**ZrHf2TiO8 (P-42m): biaxial strain in the (001) plane required for a target strain normal to the plane**

For ZrHf2TiO8 (P-42m), the aim is a strain normal to the plane of -0.436 %, within 0.080 %, by adjusting the biaxial strain in the (001) plane. Each run is calculated with MACE-MPA-0 in MACE 0.3.16. Runs could be performed at -1, -0.5, +0.5 and +1 % and at no other settings.

The first run, at -0.5 %, gives 0.388 %. The result is too high, and because a crystal that is stretched in a plane usually gets thinner across it, the search moves to +1 %, where the value is -0.757 %. A straight line through the last two runs reaches the target at about +0.58 %. The nearest available setting, +0.5 %, gives -0.416 %. This is close enough to the target, and three runs suffice.